Consider FeCoNiPt (Pmmm). Calculations with PBEsol in VASP are used to find the biaxial strain in the (010) plane at which its density equals 12.802 g/cm³, to within 0.020 g/cm³. Only the settings -2.4, -1.2, 0, +1.2 and +2.4 % are open to calculation, so the search proceeds over this list alone.

Our first run is made at 0 %, and it gives 12.848 g/cm³. At this stage the value is too high. It is known that stretching a crystal usually lowers its density, and so the setting +2.4 % should bring the value closer to the target. The run gives 12.618 g/cm³. With the target bracketed by the runs at 0 % and +2.4 %, we take +1.2 % as the next setting and find 12.726 g/cm³. Both neighbouring settings, 0 % and +1.2 %, miss the target of 12.802 g/cm³, one from each side, and neither comes within the tolerance. We therefore take the closer, 0 %, with 12.848 g/cm³. A linear estimate between the two results suggests that the target would be met at about +0.5 %, a setting not among those available.

All of the runs described above appear in the following table, kept in their original order.

```
strain (%)	density (g/cm³)
0	12.848
2.4	12.618
1.2	12.726
```